The aim is to identify, among 9 crystals of two elements, a crystal whose Young's modulus is 188.57 GPa within 20.00 GPa. Candidates are calculated sequentially with LDA, using GPAW 26.7.0.

The mean nearest-neighbour distance of each candidate is known from earlier calculations and is listed below.

| candidate | mean nearest-neighbour distance (Å) |
|---|---|
| GaN (rock salt) | 2.104 |
| ScSb (rock salt) | 2.867 |
| CdTe (zinc blende) | 2.765 |
| HfIr (P4/mmm) | 2.798 |
| YIn (CsCl type) | 3.167 |
| TaB2 (P6/mmm) | 1.981 |
| NbW2 (I4/mmm) | 2.723 |
| LuPd3 (Cu3Au type) | 2.813 |
| Mg3Ni (Cu3Au type) | 2.854 |

The selection relies on a trend seen in earlier results for crystals of two elements: a larger mean nearest-neighbour distance mostly accompanies a lower Young's modulus.

Starting with ScSb, the calculated Young's modulus is 104.07 GPa.

The result is too low. The next candidate therefore has a smaller mean nearest-neighbour distance: NbW2, at 2.723 Å, which gives 329.22 GPa.

Joining the two latest results by a straight line gives a mean nearest-neighbour distance of roughly 2.813 Å for the target. Among those left, LuPd3, with 2.813 Å, lies nearest. Its result is 190.05 GPa.

With this result the target of 188.57 GPa is met within the tolerance, and the search among the crystals ends here.